Question: which of these 13 crystals that contain calcium reaches a formation energy of -2.6522 eV/atom, within 0.0900 eV/atom? We answer it with PBEsol in VASP, one candidate per run.

Earlier calculations give the mean nearest-neighbour distance of each candidate. The table lists them.

| candidate | structure | mean nearest-neighbour distance (Å) |
|---|---|---|
| Ca5MgSe6 | Cm | 2.7117 |
| Ba3CaNb2O9 | P6_3/mmc | 2.1517 |
| CaLa2BiO6 | R-3 | 2.2798 |
| CaHCl | P6_3/mmc | 2.4437 |
| CaGe2 | P6_3mc | 2.6788 |
| BaCa2P2 | Cmc2_1 | 2.9227 |
| CaZrHg2S4 | Pc | 2.5501 |
| CaZn2Cd3S6 | P3m1 | 2.4362 |
| Ca2Cl3F | Pmn2_1 | 2.5343 |
| RbCaAs | P4/nmm | 3.1153 |
| CaHf4O8 | R-3m | 2.1294 |
| Ca2ZrTiO6 | P4mm | 1.9961 |
| Ca3GeO | Imma | 2.4886 |

Which candidate comes next? For crystals that contain calcium, earlier results help. A larger mean nearest-neighbour distance there mostly means a higher formation energy. The first candidate is Ba3CaNb2O9. The calculation gives -3.0453 eV/atom. The result is too low. Next comes a crystal with a larger mean nearest-neighbour distance. We take CaZn2Cd3S6 (2.4362 Å) and get -0.8441 eV/atom. This is too high. So we pick a crystal with a smaller mean nearest-neighbour distance: CaLa2BiO6, with 2.2798 Å. It gives -2.6373 eV/atom. So this crystal is the one we wanted. We stop.